### Setting the density of GaN (zinc blende) by way of the biaxial strain in the (110) plane

At which biaxial strain in the (110) plane does the density of GaN (zinc blende) reach 6.02 g/cm³, within 0.01 g/cm³? Calculations with PET-OMAD-S in UPET should answer this. Only a fixed set of settings can be run here: 0, +1, +2 and +3 %.

The search begins at +2 %, with a result of 5.93 g/cm³.

So far the result is too low. We know that stretching a crystal usually lowers its density. That points to 0 %, which gives 6.11 g/cm³.

The last two runs, joined by a straight line, point to about +1.0 %. So the next run is at +1 %, the nearest setting available, and it gives 6.02 g/cm³.

That is within the tolerance, so the search stops here.